## Finding a crystal with a given formation energy among crystals that contain gallium

Take 10 crystals that contain gallium. We look for a formation energy of -1.210 eV/atom, with a tolerance of 0.090 eV/atom. We calculate one crystal after another with PBE in Quantum ESPRESSO.

From earlier calculations, we already know the volume per atom of each candidate. Here they are.

```
candidate     structure  volume per atom (Å³)
Ga2InSb3           P3m1                32.059
GaAuAsP             R3m                22.590
AlGa2AsP2          P3m1                21.787
Al4Ga4As3PN4        R3m                16.817
YSc2GaN4          I-4m2                12.096
GaIn5N6            P3m1                15.399
GaB2PN2            P3m1                 9.927
AlGaWO6         P-42_1m                10.350
Al2GaInO6            R3                10.115
Al2Ga4Sb3P3        Pmm2                25.102
```

We can lean on earlier results for crystals that contain gallium. In those, the formation energy is mostly higher where the volume per atom is larger. So we pick candidates with that in mind.

We calculate Al2GaInO6 first and get -2.286 eV/atom. The result is too low, so the next volume per atom should be larger. AlGa2AsP2 has 21.787 Å³. It gives -0.460 eV/atom. Draw a straight line through the last two results. It puts the target at a volume per atom of about 16.993 Å³. Of the crystals left, Al4Ga4As3PN4 comes nearest, at 16.817 Å³. It gives -0.259 eV/atom. The rule of thumb fails for Al4Ga4As3PN4. Its result is further from the target. The volume per atom is only part of the picture. Since the value exceeds the target, the next candidate was chosen with a smaller volume per atom. This is AlGaWO6, at 10.350 Å³, and the result was -2.232 eV/atom. Use the last two results for a linear estimate. It gives a volume per atom near 13.700 Å³. The best match left is YSc2GaN4, at 12.096 Å³, which gives -1.265 eV/atom. This meets -1.210 eV/atom within the tolerance. So the search has found its crystal.